This search determines the biaxial strain in the (001) plane that brings the density of WP2 (Cmc2_1) to 9.319 g/cm³ (tolerance 0.030 g/cm³). Each run is a HISS calculation in the unnamed code. Runs are available only at -2, -1, 0, +1 and +2 %.

A first calculation at 0 % yields 9.447 g/cm³.

The current value is too high, and stretching a crystal usually lowers its density. This points to +1 % as the next setting. It gives 9.318 g/cm³.

This is within the tolerance, and the search ends.